Locating a chosen longitudinal speed of sound among crystals of space group I4_1/amd that contain oxygen

The goal is a crystal with a longitudinal speed of sound of 8.0 km/s, within 0.1 km/s. The candidates are 9 crystals of space group I4_1/amd that contain oxygen. We compute them one after another with PBEsol in the unnamed code. For each candidate, the volume per atom is known from previous calculations. These values are shown below.

```
candidate  volume per atom (Å³)
SnO2                       13.7
IrO2                       12.0
ZnCr2O4                    10.1
ThGeO4                     14.3
CaCr2O4                    10.8
ZrGeO4                     11.7
TaGaO4                     11.0
TaBO4                       8.8
TaAlO4                     10.6
```

Among crystals of space group I4_1/amd that contain oxygen, those with a larger volume per atom mostly have a lower longitudinal speed of sound, according to earlier results. The search uses this trend. IrO2 is calculated first. The result is 5.5 km/s. Since the value is below the target, we try TaBO4, with a smaller volume per atom of 8.8 Å³. This gives 8.0 km/s. This crystal is therefore the one sought, and the search ends.